At which strain along [0001] under uniaxial stress does the volume per atom of InAu4Bi (R3) come to 19.79 Å³, within 0.01 Å³? This was determined from LDA calculations in SIESTA 5.4.2. Calculations can be carried out at -3, -1.5, 0, +1.5 and +3 % only.

At 0 %, a value of 19.85 Å³ is obtained. The value so far is too high. Since stretching a crystal usually gives it more volume, the next run uses −3 %, which gives 19.75 Å³. The linear estimate based on the last two points is about −1.8 %. Since −1.5 % is the nearest setting that can be used, it was run next and yields 19.79 Å³. That lies within the tolerance, and no further runs were needed.